Question: at which biaxial strain in the (0001) plane does the density of ScInN2 (P3m1) reach 5.17 g/cm³, within 0.01 g/cm³? We answer this with PBE calculations in CP2K. Only the settings -3, -2, -1 and 0 % are available for runs.

The search begins at 0 %, with a result of 5.08 g/cm³. The last result is too low. The relevant physics is that stretching a crystal usually lowers its density. -1 % lies on the side this suggests. Its result is 5.12 g/cm³. A linear estimate from the last two points puts the target near -2.2 %. We run -2 %, the closest setting. It gives 5.17 g/cm³. This matches 5.17 g/cm³ within the tolerance. No further runs are needed.